Here is how I searched the 14 crystals that contain tin for one with a density of 8.992 g/cm³, to within 0.200 g/cm³. Each density was calculated separately with MACE-MPA-0 in MACE 0.3.16.

For every candidate the mean atomic mass was already available, as the table below shows.

```
candidate   structure  mean atomic mass (u)
GeSnO4           Pmma                 42.56
MgSnSe2        P4/mmm                 75.24
SiGe5Sn2          R3m                 78.58
Ge3SnSe4        Pm-3m                 81.56
Lu2MgSnO6      P4/mmm                 58.89
CuAu3Sn4         Pmma                141.16
PtSn3Te8        P-3m1                131.00
ZrGe2SnO6         R3m                 45.12
SnSiO4             Pc                 35.13
PtSn4            Ccce                133.98
Co2AuSn        P4/mmm                108.39
NbSi4SnC4        Imm2                 37.20
Cu2ZnSnSe4        I-4                 78.38
SnPb3O          Pm-3m                151.26
```

For crystals that contain tin, earlier results show the mean atomic mass and density mostly rise together: where the mean atomic mass is higher, the density is mostly higher as well. That guided the choice. To begin with I took SiGe5Sn2, which gave 5.087 g/cm³. The value fell short, so I went on to CuAu3Sn4, whose mean atomic mass of 141.16 u is higher. It came out at 10.255 g/cm³. From a straight line through the last two results I estimated a mean atomic mass of about 125.87 u, and PtSn3Te8, at 131.00 u, was the closest one still untried. Its result was 7.295 g/cm³. A straight line through the last two results puts the target at a mean atomic mass of about 136.82 u. Of the crystals left, PtSn4 comes nearest, at 133.98 u, and it gave 9.075 g/cm³. This is therefore the crystal the search was meant to find, reached after four runs.